For YB6 (Pm-3m), I look for the pressure that brings the change in volume per atom to -5.09 %, with a tolerance of 0.20 %. Each run is an AM05 calculation in VASP. The settings at which I am able to carry out runs are 2.5, 5, 7.5 and 10 GPa.

I start with a run at 5 GPa and obtain -2.66 %. That is too high, and a single run does not tell me which way to go, so I make a second run at 7.5 GPa. It gives -3.88 %.

A straight line through the last two runs reaches the target at about 10.0 GPa. The nearest setting available is 10 GPa, which gives -5.03 %. With -5.03 % at 10 GPa, the target of -5.09 % is met after three runs.